Here we search for the share of Rh replaced by Ag that brings the density of Rh (fcc) to 12.10 g/cm³, to within 0.09 g/cm³. Each trial is a calculation with PBEsol in GPAW. Only 0, 25, 50, 75 and 100 % are available as settings for the runs, and any answer must be chosen from among them.

The first run is made at 100 % and gives a value of 10.76 g/cm³. Since the first run sat at the edge of the available settings and its value was too low, all remaining candidates lie on one side. Of these, 75 % comes next, and it gives 11.17 g/cm³.

From a linear estimate based on the latest two runs, the target should be reached at about 18 %. We choose 25 % as the nearest setting and obtain 12.06 g/cm³. This is close enough to 12.10 g/cm³ to count as a match, so no further runs are needed. In total we made three runs.

It helps to see the runs side by side, so the table that follows collects them in the order we ran them.

```
share replaced (%)  density (g/cm³)
100                           10.76
75                            11.17
25                            12.06
```